Finding a crystal with a wanted density among crystals that contain silicon

Among 13 crystals that contain silicon, one with a density of 6.654 g/cm³, within 0.300 g/cm³, is sought. Candidates are calculated one at a time with r2SCAN in VASP 6.6.1.

The known mean atomic masses of the candidates are listed below.

```
candidate      structure  mean atomic mass (u)
WSi2              P4/mmm                  80.0
Mg3Si2GeP6          P31m                  32.3
Si3Sn3N8              R3                  39.5
NiIrSiGe          Pmc2_1                  87.9
Ti4Ta2WMoSi8        Amm2                  66.1
V4Co4Si3Sn         P-43m                  53.5
LuYSi2O7            C2/m                  39.3
Fe3Co4Ni2Si3       P-3m1                  50.4
SiGe          I2_12_12_1                  50.4
Si4SnC                Cm                  40.5
SiSn2N4           spinel                  45.9
NaAlSi2O6           C2/c                  20.2
HfVNiPt5Si8           Pm                  93.0
```

For crystals that contain silicon, earlier results show that the density is mostly higher when the mean atomic mass is higher, so the next candidate is chosen with that in mind.

Fe3Co4Ni2Si3 comes first. Its density is 7.599 g/cm³.

The result is too high. Next is Si4SnC, whose mean atomic mass is lower at 40.5 u, and it gives 3.427 g/cm³.

That is too low, so a crystal with a higher mean atomic mass comes next: SiSn2N4, with 45.9 u. It gives 6.700 g/cm³.

This crystal meets the target within the tolerance, which ends the search.